### Matching a wanted reflectance at 589 nm within a set of crystals of three elements

This brief records a search among 8 crystals of three elements for a reflectance at 589 nm of 30.58 % (tolerance 1.00 %). Each candidate is calculated in turn with VASP 6.6.1 at the TPSS level.

For each candidate, the band gap has already been calculated. These values are as follows.

<table>
<tr><th>candidate</th><th>band gap (eV)</th></tr>
<tr><td>PbTiO3 (cubic perovskite)</td><td>1.6</td></tr>
<tr><td>TiPbS3 (cubic perovskite)</td><td>0.0</td></tr>
<tr><td>CaNbO3 (R-3c)</td><td>0.0</td></tr>
<tr><td>Al2AsN (Cm)</td><td>1.5</td></tr>
<tr><td>Zr3HfO8 (I-42m)</td><td>4.2</td></tr>
<tr><td>SrNbO3 (R-3c)</td><td>0.0</td></tr>
<tr><td>TiPbSe3 (cubic perovskite)</td><td>0.0</td></tr>
<tr><td>GaInS3 (Cc)</td><td>1.6</td></tr>
</table>

The selection is guided by a trend seen in earlier results for crystals of three elements: those with a larger band gap tend to have a lower reflectance at 589 nm.

For the first candidate, PbTiO3, the reflectance at 589 nm comes out as 28.40 %.

The value lies below the target. Moving to a smaller band gap, the next choice is Al2AsN (band gap: 1.5 eV), with the result 30.29 %.

This is the crystal that was sought, and the search ends here.